# Finding the biaxial strain in the (0001) plane at which WSe2 (P6_3/mmc) reaches the wanted strain normal to the plane

The task was to find, by calculation with PBE+D3(BJ) in GPAW, the biaxial strain in the (0001) plane at which WSe2 (P6_3/mmc) has a strain normal to the plane of −0.6 % within 0.1 %. Keep in mind that we can run it at -1.6, -0.8, +0.8 and +1.6 %, and at no other setting.

The first run, at −0.8 %, gave 0.3 %. The value so far is too high. Since a crystal that is stretched in a plane usually gets thinner across it, the next setting belongs on the side that corrects this, so I tried +1.6 %, which gives −0.6 %. This result is close enough to −0.6 %, so no further runs are needed. The search took two runs in total.